# Search among crystals of three elements for a crystal with the wanted formation energy

We are looking for a crystal with a formation energy of −0.41 eV/atom, give or take 0.06 eV/atom, among 13 crystals of three elements. Each candidate is calculated in turn with r2SCAN, using GPAW. Each candidate's mean atomic mass is already on hand and is given in the table below.

```json
[
  {"candidate": "Pt7IrSi8", "structure": "Pm", "mean atomic mass (u)": 111.40},
  {"candidate": "YAl3N4", "structure": "Pmmm", "mean atomic mass (u)": 28.23},
  {"candidate": "LaAlGe", "structure": "I4_1md", "mean atomic mass (u)": 79.51},
  {"candidate": "Rb2SnAs2", "structure": "Ibam", "mean atomic mass (u)": 87.90},
  {"candidate": "BiSbTe4", "structure": "C2/m", "mean atomic mass (u)": 140.19},
  {"candidate": "BeSnS2", "structure": "P-4m2", "mean atomic mass (u)": 47.96},
  {"candidate": "TaPO", "structure": "P2_1/c", "mean atomic mass (u)": 75.97},
  {"candidate": "VRuSi", "structure": "half-Heusler", "mean atomic mass (u)": 60.03},
  {"candidate": "TaSi4C5", "structure": "P3m1", "mean atomic mass (u)": 35.33},
  {"candidate": "PtRhW6", "structure": "P4/mmm", "mean atomic mass (u)": 175.13},
  {"candidate": "TiGe2O6", "structure": "C222", "mean atomic mass (u)": 32.12},
  {"candidate": "Pt4GePb", "structure": "P-6m2", "mean atomic mass (u)": 176.69},
  {"candidate": "TaCo6W", "structure": "Fm-3m", "mean atomic mass (u)": 89.80}
]
```

The choice is steered by earlier results for crystals of three elements, in which mean atomic mass and formation energy mostly rise together, a higher mean atomic mass going with a higher formation energy.

The first candidate is TaPO, and its formation energy comes out as −1.52 eV/atom. Too low. Moving to a higher mean atomic mass, we try PtRhW6 (175.13 u), which gives 0.11 eV/atom. A straight line through the last two results puts the target at a mean atomic mass of about 143.50 u. Of those left, BiSbTe4 (140.19 u) is nearest, and it gives −0.05 eV/atom. Too high. Moving to a lower mean atomic mass, we try Pt7IrSi8 (111.40 u), which gives −0.69 eV/atom. No match found over four runs. The search rule, taken with the results to date, points to a mean atomic mass between 111.40 u and 140.19 u for the crystal we are after. None of the candidates not yet tried lies in that interval. The closest was Pt7IrSi8, at −0.69 eV/atom.